For LaS (rock salt) we set out to find the biaxial strain in the (001) plane at which its basal-plane Drude plasma energy reaches 6.04 eV, within 0.03 eV, by calculation with PBEsol in GPAW 26.7.0. The set of settings we were able to run comprises -2, -1, +1 and +2 % and nothing else.

We began at +1 % and obtained 5.78 eV. As the value fell short of the target and one point could not show the way, we added a run at -2 %, which returned 6.15 eV.

Drawing a straight line through the two most recent results puts the target near -1.1 %. We therefore chose -1 %, which is as close as the settings allow, and found 6.03 eV. Since this is within the tolerance, the search was complete.

All of the runs described above appear in the next table, listed in the sequence in which they were made.

| strain (%) | basal-plane Drude plasma energy (eV) |
|---|---|
| 1 | 5.78 |
| -2 | 6.15 |
| -1 | 6.03 |